# Candidates for a given effective electron mass from crystals that contain aluminium

This search covers 8 crystals that contain aluminium. The target is an effective electron mass of 0.09 mₑ, within 0.01 mₑ. PBEsol calculations in PySCF are run for one candidate at a time. Before these calculations, all structures had been relaxed with PBE. The candidates and their band gaps, known from earlier calculations, are shown in the table below.

| candidate | structure | band gap (eV) |
|---|---|---|
| Al4SbAsP2 | Amm2 | 0.415 |
| Al2SbAs | R3m | 0.341 |
| Al5SbAs3P | Imm2 | 1.004 |
| Al4AsP3 | P-43m | 1.244 |
| YAlO3 | cubic perovskite | 2.766 |
| Sc2Al3In3N8 | Cmm2 | 1.502 |
| Al4As3P | P-43m | 1.321 |
| Al4SbAsP2 | Pmm2 | 0.452 |

The choice of candidates follows a trend seen in earlier results for crystals that contain aluminium. In these, a larger band gap usually comes with a larger effective electron mass.

Candidate one is Al5SbAs3P. Its calculated effective electron mass is 0.20 mₑ.

This is too high. A crystal with a smaller band gap is next: Al2SbAs, with 0.341 eV. It gives 0.08 mₑ.

This crystal fulfils the target of 0.09 mₑ. The search is complete.